The mean nearest-neighbour distance of Si2GeC (P-4m2) depends on the strain along [110] under uniaxial stress, and the task is to find the setting at which it equals 2.0839 Å within 0.0006 Å. All calculations use PBE in CP2K. It should be kept in mind that the runs are restricted to the settings -1.6, -0.8, 0, +0.8 and +1.6 %.

Starting at 0 %, the calculation returns 2.0808 Å.

Stretching a crystal usually moves its atoms apart, as is known from physics. With the current value too low, this fixes the side on which the next setting lies, and +0.8 % was therefore run. Its result was 2.0840 Å. The value now agrees with the target of 2.0839 Å within the tolerance, and the search is complete after two runs.